Using r2SCAN in VASP 6.6.1, we calculate the density of 9 crystals that contain oxygen one by one until one reaches 6.592 g/cm³ within 0.100 g/cm³. For every candidate, we know the mean atomic mass in advance, as the table shows.

| candidate | structure | mean atomic mass (u) |
|---|---|---|
| PbHBrO | Pnma | 76.0 |
| HgSnCO | R3m | 86.8 |
| Ba2ZnMoO6 | Fm-3m | 53.2 |
| YNbO4 | P2_1/c | 41.0 |
| CeHf3O8 | Pm-3m | 67.0 |
| MgZnGa4O8 | F-43m | 35.5 |
| BaLi2Ta2O7 | I4/mmm | 52.1 |
| SiAs2O7 | P6_3/m | 29.0 |
| TiWSi2O8 | Pmm2 | 34.7 |

Among crystals that contain oxygen, a higher mean atomic mass mostly goes with a higher density, according to earlier results. The search uses this to pick the next candidate.

For TiWSi2O8, the first candidate, we obtain a density of 6.170 g/cm³. Too low. The next candidate, YNbO4, has a higher mean atomic mass (41.0 u) and yields 5.187 g/cm³. Contrary to the rule of thumb, YNbO4 takes the value further from the target. The mean atomic mass alone does not decide the outcome, and we continue. Since the value lies below the target, we choose a higher mean atomic mass and calculate Ba2ZnMoO6 (53.2 u), which gives 6.606 g/cm³. That matches the target of 6.592 g/cm³, and the search stops after three runs.